Aim: find among 12 crystals of space group P-6m2 one whose quasiparticle mass enhancement is 1.20, within 0.01. Candidates are run one by one with PBEsol+DMFT in w2dynamics. These runs used structures relaxed previously with r2SCAN. The DMFT results are for the paramagnetic state at 600 K. Values of maximum lasting d-shell moment already calculated for the candidates:

| candidate | max. lasting moment of a d shell (μB) |
|---|---|
| WMo3N4 | 0.097 |
| Ta7NbN8 | 0.000 |
| Ta3MoN4 | 0.110 |
| Sr2NiCuSb2 | 0.304 |
| V3MoN4 | 0.080 |
| W3Mo2C5 | 0.017 |
| Mg2CrMoN4 | 0.152 |
| W2Mo3N5 | 0.133 |
| Mo2P3 | 0.054 |
| ZrNbN2 | 0.048 |
| TaRuGe | 0.041 |
| TiTaAlC | 0.053 |

Among crystals of space group P-6m2, a larger maximum lasting d-shell moment has mostly gone with a larger quasiparticle mass enhancement in earlier results. The search uses this as a guide. A first run on Ta7NbN8 returns a quasiparticle mass enhancement of 1.01. Since that is too low, V3MoN4 is run next for its larger maximum lasting d-shell moment (0.080 μB). It gives 1.20. That is the one. Two runs in all.